Target: a density of 4.27 g/cm³ within 0.30 g/cm³. Candidates: 10 crystals of space group Cm. Calculations: MACE-MPA-0, MACE 0.3.16, one at a time. The mean atomic mass of each candidate is already known:

```
candidate  mean atomic mass (u)
MgZnGe2O4                 37.37
Sc2AlN3                   26.49
Y2Al3GaN6                 34.38
Pt8Si7Ge                 114.37
Zn3SeS2                   56.54
TaVMoO8                   41.44
Lu3GaO6                   69.06
MgZn6CdO8                 41.06
GaIn5N6                   60.66
TiTa5N3                  110.52
```

Among crystals of space group Cm, a higher mean atomic mass has mostly gone with a higher density in earlier results. The choice of candidate follows this trend. First, MgZnGe2O4. Result: 4.59 g/cm³. Too high, so a crystal with a lower mean atomic mass is next: Y2Al3GaN6, with mean atomic mass 34.38 u. It gives 4.36 g/cm³. The target is 4.27 g/cm³, and this crystal meets it. Total: two runs.